We search 14 crystals of space group C2/m for one with a shear modulus of 21 GPa, within 1 GPa, and calculate the shear modulus with rVV10 in the unnamed code for one candidate at a time.

The candidates and their formation energies, known from earlier calculations, appear in the table.

| candidate | formation energy (eV/atom) |
|---|---|
| NbBr3O | -1.6733 |
| TiSn2Se2S4 | -0.6617 |
| SnPb3Se4 | -0.3644 |
| GeP | -0.0158 |
| TiSn2Te2S4 | -0.5396 |
| SbAsTe3 | -0.0441 |
| Hg3Bi2S2Cl8 | -0.8875 |
| GeSnBi4S8 | -0.4894 |
| Al2Se5 | -0.5734 |
| SiP | -0.1438 |
| Ga2SeS4 | -0.5134 |
| Pt2Sn3S10 | -0.4933 |
| NiSbS3 | -0.2249 |
| SbAsS3 | -0.2781 |

Earlier results for crystals of space group C2/m show that those with a higher formation energy mostly have a higher shear modulus, and this guides the choice. The search begins with Ga2SeS4. Its shear modulus is 14 GPa. Too low. We therefore turn to SbAsTe3, whose formation energy is higher at -0.0441 eV/atom, and obtain 21 GPa. The search ends with SbAsTe3, which gives 21 GPa and meets the target.